Finding the strain along [11-20] under uniaxial stress that gives MoSe2 (P6_3/mmc) a chosen transverse strain

The question here is at which strain along [11-20] under uniaxial stress the transverse strain of MoSe2 (P6_3/mmc) reaches −0.30 %, to within 0.03 %. We answer it with PBE+D3(BJ) calculations in VASP. Only a fixed set of settings is available for the runs, namely -1.5, -0.75, +0.75 and +1.5 %.

At +0.75 %, the starting point, the calculation yields −0.14 %. The result so far is too high. Since a crystal that is stretched in one direction usually shrinks across it, the next setting should lie on the side that corrects this, so we ran +1.5 %, which gave −0.28 %. That is close enough to the target of −0.30 %, and no further runs were needed. In total the search took two runs.